**Determination of the biaxial strain in its plane required for a target electron affinity in GeSe (single layer)**

The aim was to identify the biaxial strain in its plane at which GeSe (single layer) has an electron affinity of 3.58 eV, within 0.01 eV. To this end, PBEsol calculations were carried out with VASP. Runs can be performed only at the settings -2, -1, 0, +1 and +2 %, and no intermediate values are accessible.

A value of 3.42 eV resulted from the initial run at 0 %.

As the result fell short of the target and one run does not indicate the direction, a second calculation was performed at -1 %, yielding 3.39 eV.

A step in the opposite direction, to +1 %, was taken because the previous one had increased the deviation. This gave 3.50 eV.

A linear estimate based on the last two results places the target near +2.5 %. The closest available setting is +2 %, at which 3.58 eV was obtained.

Agreement within the tolerance was thereby reached after four runs, and the search was ended.